### The pressure at which Sc2TaNbO8 (Pnc2) reaches a chosen minimum direct gap

At which pressure does the minimum direct gap of Sc2TaNbO8 (Pnc2) reach 4.684 eV, within 0.008 eV? To answer this I ran calculations with HSE06 in Quantum ESPRESSO. For the structures themselves, I relied on an earlier relaxation with r2SCAN. Runs are possible only at the following settings: 0, 4, 8, 12 and 16 GPa.

A first run at 16 GPa gave a value of 4.768 eV. With the extreme setting of the first run giving too high a result, every remaining candidate lay on a single side of it. Of these, 12 GPa was tried next, and the calculation returned 4.745 eV. A linear estimate based on the last two runs gives about 1.4 GPa, so I took the nearest available setting, 0 GPa. It gave 4.613 eV. On a straight line through the two latest runs, the target falls at about 6.5 GPa. The run at 8 GPa, the closest available, gave 4.715 eV. The last two runs, joined by a straight line, suggest about 5.6 GPa. At 4 GPa, the nearest setting available, the result was 4.681 eV. As this is within the tolerance, no further runs were needed. The search took five runs in total.